Choosing the strain along [1-100] under uniaxial stress for a desired volume per atom in Cd7Se2S5 (R3m)

At which strain along [1-100] under uniaxial stress does the volume per atom of Cd7Se2S5 (R3m) come to 25.78 Å³, within 0.02 Å³? This is determined here with Stillinger-Weber calculations carried out in LAMMPS 22 Jul 2025. Only the settings -1, 0, +1 and +2 % are available for the runs.

The first calculation, at +2 %, gives 25.91 Å³. So far the value is too high. Since stretching a crystal usually gives it more volume, the next setting should lie on the side that corrects this, and 0 % was chosen. It gave 25.63 Å³. The last two runs define a straight line that crosses the target at about +1.1 %. Of the available settings, +1 % is closest, and it yields 25.77 Å³. With this result the target of 25.78 Å³ is met within the tolerance, and the search ends.